Among 8 films that contain cobalt, which one has a density of states near the Fermi level of 0.417 states/eV per atom, within 0.030 states/eV per atom? I find out with PBE calculations in SIESTA, one crystal at a time. For each candidate, the mean nearest-neighbour distance is known from earlier work, and I collect the values in the following table.

| candidate | crystal structure | film | mean nearest-neighbour distance (Å) |
|---|---|---|---|
| AlCo3Pt2(110) | – | 11 Å, Al at the surface | 2.59 |
| CoNiPt2Si4(110) | – | 9 Å, Co at the surface | 2.34 |
| CoCu2(001) | I4/mmm | 5.5 Å | 2.49 |
| AlCoNi(11-20) | P3m1 | 6.5 Å | 2.40 |
| CoNi2CuIr(001) | – | 12 Å, Ir at the surface | 2.45 |
| Ti2Al3Co(010) | – | 12 Å, Co at the surface | 2.64 |
| CoNiSi2Ge2(11-20) | R3m | 7.8 Å | 2.38 |
| AlCoPtIr(110) | – | 8 Å, Pt at the surface | 2.51 |

Among films that contain cobalt, earlier results show that a larger mean nearest-neighbour distance mostly comes with a higher density of states near the Fermi level. So I use the mean nearest-neighbour distance to decide which candidate to try. The first candidate is CoCu2(001), and its density of states near the Fermi level comes out as 0.885 states/eV per atom. I need a lower value, so I go to a crystal with a smaller mean nearest-neighbour distance. For CoNiSi2Ge2(11-20), with 2.38 Å, I get 0.492 states/eV per atom. A straight line through the last two results puts the target at a mean nearest-neighbour distance of about 2.36 Å. Of the candidates left, CoNiPt2Si4(110) comes nearest (2.34 Å), and it gives 0.424 states/eV per atom. It matches the target of 0.417 states/eV per atom within the tolerance, so this is the crystal I was looking for.